This part looks for a crystal among 11 crystals of space group Cmc2_1 that contain nitrogen whose density is 2.883 g/cm³, with a tolerance of 0.300 g/cm³. Candidates are calculated one after the other with MACE-MPA-0, using MACE.

The mean atomic mass of each candidate is already known and is listed in the table below.

| candidate | mean atomic mass (u) |
|---|---|
| Al3PN2 | 23.32 |
| Zr3N2O3 | 43.71 |
| Hf3N2O3 | 76.44 |
| In3AsN2 | 74.57 |
| RuMo2N3 | 55.83 |
| Al2BN3 | 17.80 |
| Ta2NbN5 | 65.61 |
| Ti3N2O3 | 27.45 |
| WMo2N3 | 69.63 |
| B3PN2 | 15.24 |
| Ga3P2N | 47.52 |

Previous results for crystals of space group Cmc2_1 that contain nitrogen indicate that the density is mostly higher where the mean atomic mass is higher. This relation guided the search. The first candidate is Ti3N2O3, and its density comes out as 3.844 g/cm³. Since the result is above the target, a crystal with a lower mean atomic mass is chosen next. This is Al2BN3, whose mean atomic mass is 17.80 u, and it gives 3.353 g/cm³. The value is too high. The next choice is therefore B3PN2, which has a lower mean atomic mass of 15.24 u, and its result is 3.101 g/cm³. Since this lies within the tolerance, this crystal is the one being searched for.